### Pressure required for a target maximum zone-centre phonon frequency without LO shift in TiS2 (rutile)

The target is a maximum zone-centre phonon frequency without LO shift of 439.46 cm⁻¹ for TiS2 (rutile), within 2.00 cm⁻¹, and the setting to be found is the pressure. All runs use HISS in the unnamed plane-wave code. Calculations can be run only at the following settings: 0, 2, 4 and 6 GPa.

The first run, at 0 GPa, gives 428.01 cm⁻¹.

The starting setting sat at the edge of what is available, and the value it produced is too low. That leaves only settings on one side. Running 4 GPa next gives 449.73 cm⁻¹.

The straight line through the last two points crosses the target at about 2.1 GPa. Running at 2 GPa, the closest available setting, gives 439.17 cm⁻¹.

That result is close enough to 439.46 cm⁻¹, and the search stops.

For reference, all runs are collected in the following table in the order they were made.

| pressure (GPa) | max. phonon at Γ, no LO shift (cm⁻¹) |
|---|---|
| 0 | 428.01 |
| 4 | 449.73 |
| 2 | 439.17 |